One by one, 9 crystals that contain lead can be calculated with HSE06@PBE in GPAW. The question is which of them has a band gap of 0.63 eV, within 0.10 eV. The structures themselves come from an earlier relaxation with PBEsol. We already have the mean atomic mass of each crystal, as listed here.

```
candidate      structure  mean atomic mass (u)
SnPbF4            P4/mmm                 66.98
Pb7Te2S5            C2/m                133.28
CaZr2PbO6           Pmm2                 52.57
Sr2ZrPbO6           P4mm                 56.97
ZnPbPF            P4/nmm                 80.64
MoPb2O5             C2/m                 73.79
K2CdPbCl6         P4/mmm                 61.05
Cs4Sn3PbF12        Im-3m                 66.15
Ba4HfSnPb2O12     I4/mmm                 72.65
```

Among crystals that contain lead, a higher mean atomic mass has mostly gone with a smaller band gap in earlier results, and the search uses this to pick candidates.

1. We begin with K2CdPbCl6. Its band gap comes out as 1.72 eV.
2. Since the result is too high, the search turns to MoPb2O5, whose mean atomic mass is higher at 73.79 u. Its result is 3.86 eV.
3. Here the rule of thumb fails: MoPb2O5 takes the result away from the target. Clearly the mean atomic mass is not the whole story, and the search goes on. Since the result is too high, the search turns to Pb7Te2S5, whose mean atomic mass is higher at 133.28 u. Its result is 0.58 eV.

The value lies within the tolerance, which makes this crystal the answer to the search.